Which of 13 crystals of two elements has a density of 4.7 g/cm³, within 0.4 g/cm³? We calculate the density for one candidate at a time, using PBE in VASP.

The following table lists the mean atomic mass of the candidates, which is already known.

| candidate | mean atomic mass (u) |
|---|---|
| GaMo2 (P6/mmm) | 87.21 |
| Hf3S5 (P-6m2) | 86.97 |
| GeSe5 (R3m) | 77.91 |
| Hf2O3 (P1) | 81.00 |
| MoP3 (ReO3 type) | 47.22 |
| GaP4 (P-43m) | 38.72 |
| Be8H (P-42m) | 8.12 |
| ZrH4 (P4/mmm) | 19.05 |
| Mo3Pb (Cu3Au type) | 123.76 |
| Ge2F (Fmmm) | 54.75 |
| Cd2Au (rutile) | 140.60 |
| TiSb3 (Fm-3m) | 103.29 |
| MnHg3 (Cu3Au type) | 164.18 |

Earlier results for crystals of two elements show a trend. Those with a higher mean atomic mass mostly have a higher density. I used this to choose the next candidate.

The search begins with TiSb3. Its density is 7.1 g/cm³. That value is too high. We move to a lower mean atomic mass and take Hf2O3, whose mean atomic mass is 81.00 u. The result is 9.9 g/cm³. With Hf2O3, we got further from the target. This does not fit the rule of thumb. The mean atomic mass is only part of the story. The search continues. Since the result is too high, we look for a lower mean atomic mass. Be8H has 8.12 u. Its result is 1.8 g/cm³. Fitting a straight line to the last two results, we expect the target at a mean atomic mass of about 34.21 u. The best match left is GaP4, with 38.72 u. This gives 2.4 g/cm³. That value is too low. We move to a higher mean atomic mass and take GeSe5, whose mean atomic mass is 77.91 u. The result is 5.0 g/cm³. This result is within the tolerance, so the search is over. This is the crystal we wanted.